The question is which of 14 single layers has an ionisation energy of 6.777 eV, to within 0.100 eV. Candidates are calculated one after the other with PBEsol in VASP 6.6.1. The table below lists the band gap for each candidate. These values come from earlier calculations.

| candidate | band gap (eV) |
|---|---|
| SnPb3I8 | 2.07 |
| Ga2Te3 | 0.00 |
| Pt3Te2Se2S2 | 0.78 |
| AlBAs2 | 1.44 |
| ZnWO4 | 3.54 |
| SbAsO4 | 3.51 |
| Na2SnH6S6 | 2.70 |
| P2O3 | 3.93 |
| AlHO2 | 4.29 |
| IrMoSe4 | 0.20 |
| RbF | 4.85 |
| Pb4S3O | 0.80 |
| HfSnO4 | 2.80 |
| CaAl2S4 | 1.69 |

Earlier results for single layers show that a larger band gap mostly goes with a higher ionisation energy. This trend guides the choice of candidates.

SnPb3I8 is calculated first. The result is 5.950 eV. Since the result is too low, a candidate with a larger band gap is chosen. SbAsO4 has a band gap of 3.51 eV and gives 6.739 eV. This crystal is therefore the one sought, and the search ends.